Task: find the biaxial strain in the (001) plane at which the volume per atom of In2O3 (Pbcn) reached 13.01 Å³, within 0.01 Å³. Calculations were run with PBE in VASP 6.6.1. We could run the calculations at 0, +0.5, +1 and +1.5 %, and at no other settings.

Started at 0 %. Result: 12.86 Å³.

The value so far was too low. Since stretching a crystal usually gives it more volume, the next run used +1 %, on the side this pointed to, and gave 13.00 Å³.

That met the target within the tolerance. The search was closed after two runs.